This section describes a search among 10 crystals of four elements for an elastic constant C11 of 579 GPa, with a tolerance of 20 GPa. Calculations are performed with MACE-MPA-0 in MACE, one candidate at a time.

The volume per atom of each candidate, known from earlier calculations, is listed below.

```json
[
  {"candidate": "Ti2Cu3RuW2", "structure": "I4mm", "volume per atom (Å³)": 14.355},
  {"candidate": "TaNbVC3", "structure": "I4mm", "volume per atom (Å³)": 10.695},
  {"candidate": "ZrAlCN", "structure": "R3m", "volume per atom (Å³)": 11.122},
  {"candidate": "V4GeSnC4", "structure": "P3m1", "volume per atom (Å³)": 13.389},
  {"candidate": "Mn3Co3AsP2", "structure": "P-62m", "volume per atom (Å³)": 11.951},
  {"candidate": "InFeBi2O6", "structure": "R3", "volume per atom (Å³)": 14.051},
  {"candidate": "Ti3CoRuMo", "structure": "P4mm", "volume per atom (Å³)": 14.549},
  {"candidate": "Zn2CdHgS4", "structure": "P3m1", "volume per atom (Å³)": 23.333},
  {"candidate": "Zr2Hf2C3N", "structure": "R3m", "volume per atom (Å³)": 12.622},
  {"candidate": "Al2GaSbP2", "structure": "P3m1", "volume per atom (Å³)": 23.408}
]
```

Among crystals of four elements, earlier results show that the elastic constant C11 is mostly lower where the volume per atom is larger. The candidates are chosen with this in mind.

A first calculation is made for Ti2Cu3RuW2, yielding 296 GPa. A smaller volume per atom is sought in the next candidate because the last result lies below the target. This leads to TaNbVC3, with 10.695 Å³, which gives 586 GPa. This is within the tolerance around the target of 579 GPa, so this crystal is the one sought. The search is ended after two runs.